Among 14 crystals that contain hafnium, the search looks for a transverse speed of sound of 2.92 km/s, within 0.09 km/s. Each candidate receives its own calculation with PET-OMat-S in UPET 0.3.1.

Earlier calculations provide the volume per atom of every candidate. The table shows these values.

| candidate | structure | volume per atom (Å³) |
|---|---|---|
| HfTiNbN3 | I4mm | 10.916 |
| Hf2PdPtSiGe | Pmm2 | 19.077 |
| Hf2TaW2C5 | C2/m | 11.404 |
| HfMnGa2 | Cmmm | 16.359 |
| HfTi3Al2C2 | P3m1 | 14.714 |
| HfNbGe2 | R-3m | 19.135 |
| HfTi5Ge4 | P4/m | 16.680 |
| HfTi3AlN3 | P-3m1 | 12.031 |
| HfTaNbC3 | I4mm | 11.686 |
| HfO2 | P2_1/c | 11.672 |
| ZrHfInC | P-6m2 | 18.147 |
| Zr5HfN8 | R-3m | 13.646 |
| Hf2TiTaO8 | Pmmm | 12.071 |
| Hf2NbCN2 | P3m1 | 11.705 |

For crystals that contain hafnium, earlier results link a larger volume per atom to a lower transverse speed of sound in most cases. The choice of the next candidate follows this trend. Starting with HfO2, the search obtains 3.13 km/s. Too high. A candidate with a larger volume per atom follows, namely Hf2TiTaO8 at 12.071 Å³, and yields 3.45 km/s. Hf2TiTaO8 moves the result away from the target, which shows that the volume per atom alone does not decide the outcome. Since the value lies above the target, the search picks HfTi3Al2C2, whose volume per atom of 14.714 Å³ is larger. It gives 4.26 km/s. The step to HfTi3Al2C2 goes the wrong way despite the rule of thumb. The volume per atom guides the search only roughly. Since the value lies above the target, the search picks HfNbGe2, whose volume per atom of 19.135 Å³ is larger. It gives 2.05 km/s. A linear estimate from the last two results places the target near a volume per atom of 17.395 Å³. The closest candidate left is HfTi5Ge4, at 16.680 Å³, which yields 3.48 km/s. A straight line through the last two results puts the target at a volume per atom of about 17.641 Å³. Among the remaining candidates, ZrHfInC comes nearest (18.147 Å³) and gives 2.94 km/s. This crystal meets the target of 2.92 km/s, so no further candidate follows.